For Al2Ga2InAs5 (Cm), we look for the strain along [010] under uniaxial stress at which the density equals 4.551 g/cm³ to within 0.005 g/cm³. Each run uses PBE in GPAW 26.7.0. Runs are possible only at -2, -1, 0, +1 and +2 %, so the answer is limited to these settings.

A first run at +2 % yields 4.528 g/cm³. The value so far is too low. Since stretching a crystal usually lowers its density, the next run moves to 0 %. It gives 4.574 g/cm³. From the last two runs, a linear estimate gives +1.0 %. At +1 %, the closest available setting, the result is 4.550 g/cm³. This is within the tolerance, so the search stops here.